The question is which of 11 crystals that contain silicon has a bulk modulus of 95.7 GPa, within 2.0 GPa. Candidates were calculated one after another with PET-OMat-S using UPET. Values of the volume per atom, obtained in earlier calculations, are available for all candidates and are listed below.

| candidate | volume per atom (Å³) |
|---|---|
| NbW3Si8 (Immm) | 13.953 |
| ZrTi2NbSi4 (Pm) | 15.760 |
| Ni3Pt3Si2Ge (I-4m2) | 14.669 |
| ZrWSi2Ge2 (C2) | 15.882 |
| Pd5Pt3Si4Ge4 (Pm) | 15.973 |
| SrPtSi3 (I4mm) | 18.832 |
| NiPdPtSi (Pmc2_1) | 13.999 |
| TaMnSi4 (C2/m) | 13.257 |
| Ti6TaNbSi8 (Fmmm) | 15.051 |
| TaNbW2Si5 (Cm) | 15.037 |
| Ti2W2Si3Ge (Pm) | 15.323 |

In the search, use was made of the tendency, seen in earlier results for crystals that contain silicon, of a larger volume per atom to go mostly with a lower bulk modulus.

1. For NbW3Si8, the first candidate, the calculation gave 204.5 GPa.
2. This result is too high, so a candidate with a larger volume per atom was taken next: SrPtSi3, with a volume per atom of 18.832 Å³. It gave 96.2 GPa.

The target is met by SrPtSi3, at 96.2 GPa.